**The pressure that gives Li2TaNbO6 (R3) a chosen minimum direct gap**

The target is a minimum direct gap of 3.655 eV for Li2TaNbO6 (R3), within 0.007 eV. The setting to vary is pressure. Each run uses PBEsol in VASP. The settings at which a calculation may be performed are restricted to 0, 1.5, 3, 4.5 and 6 GPa.

At 4.5 GPa, the first run yields 3.624 eV. The value is too low. With one run, the direction is open. A second run at 3 GPa yields 3.589 eV. The last two runs give a straight line. That line hits the target at roughly 5.8 GPa. So the next run is at 6 GPa. It yields 3.659 eV. The value is close enough to the target. No further runs are needed.